Biaxial strain in the (0001) plane and the band gap of SiC (P6_3mc)

For SiC (P6_3mc), which biaxial strain in the (0001) plane gives a band gap of 2.03 eV within 0.01 eV? Calculations with PBE in PySCF decide. Runs can be made only at -3, -2, -1 and 0 %.

First result, at 0 %, is 2.31 eV. Since the first run already sat at an end of the range and came out too high, every remaining candidate lies on one side of it. Next: -2 %. Result: 2.14 eV. A straight line through the last two runs reaches the target at about -3.3 %. The nearest available setting is -3 %, which gives 2.03 eV. The result lies within the tolerance around the target 2.03 eV. The search stops after three runs.